Using PBEsol in the unnamed plane-wave code, we searched for the biaxial strain in the (0001) plane at which GeSn2C (P6_3mc) has a density of 6.047 g/cm³, within 0.010 g/cm³. Only -1, 0, +1 and +2 % are available as settings for the runs.

We started at -1 %. This gives 6.227 g/cm³.

The current result is too high. Because stretching a crystal usually lowers its density, the search moved to +1 %, which gave 6.045 g/cm³.

This is within the tolerance, and the search ends.

From interpolation between the runs, we estimate that 6.047 g/cm³ is met exactly at about +0.98 %.